Finding a crystal with a given lattice parameter a among crystals with the spinel structure

The aim is to find which of 9 crystals with the spinel structure has a lattice parameter a of 10.410 Å, within 0.060 Å. The lattice parameter a is calculated with PBE in VASP 6.6.1, one candidate at a time. The following table lists the candidates together with their known mean atomic mass.

| candidate | mean atomic mass (u) |
|---|---|
| AlCd2O4 | 45 |
| Cr2CdSe4 | 76 |
| Li2ZnCl4 | 32 |
| In2CdSe4 | 94 |
| CuIr2S4 | 82 |
| Sm2NiSe4 | 96 |
| K2WO4 | 47 |
| Y2ZnSe4 | 80 |
| Mn2CdS4 | 50 |

Earlier results for crystals with the spinel structure show that those with a higher mean atomic mass mostly have a larger lattice parameter a. This trend guides the choice of the next candidate.

The search starts with Y2ZnSe4. Its calculated lattice parameter a is 11.530 Å. As the result exceeds the target, we turn to a crystal with a lower mean atomic mass, namely Mn2CdS4 (50 u), which yields 10.427 Å. That value is close enough to the target of 10.410 Å, so this crystal is the one sought.